A screen of crystals of space group P3m1 for a chosen effective electron mass

Using VASP with r2SCAN, we go through 11 crystals of space group P3m1, one at a time, to find an effective electron mass of 0.20 mₑ within 0.03 mₑ.

From earlier calculations we already know the band gap of each candidate:

```
candidate   band gap (eV)
Zn6Te3Se2S           0.88
YSc4BN6              1.11
Hf2Si3C5             1.48
MgPbS2               1.45
CaZnHgS3             1.16
AlGaIn6N8            0.68
ScAl2GaN4            3.29
Ga2BSbAs2            0.99
KMgBiH6              2.84
Cd6SeS5              1.26
MgZn5Se3S3           2.18
```

Earlier results give us a hint for crystals of space group P3m1. Those whose band gap is larger mostly have an effective electron mass that is larger, so we pick candidates with that in mind.

1. The first candidate is MgPbS2, with an effective electron mass of 0.52 mₑ.
2. Since the result is above the target, we pick a crystal with a smaller band gap, namely AlGaIn6N8 (0.68 eV). It gives 0.08 mₑ.
3. The last two results, joined by a straight line, call for a band gap of about 0.89 eV. We take Zn6Te3Se2S, the nearest remaining match at 0.88 eV, and get 0.14 mₑ.
4. A linear estimate from the last two results points to a band gap near 1.08 eV. Among those left, YSc4BN6 is closest with 1.11 eV, and its result is 0.35 mₑ.
5. Drawing a straight line through the two latest results suggests a band gap of about 0.95 eV. The closest remaining candidate is Ga2BSbAs2 (0.99 eV), which gives 0.20 mₑ.

That lies close enough to 0.20 mₑ, so this is the crystal the search was meant to find.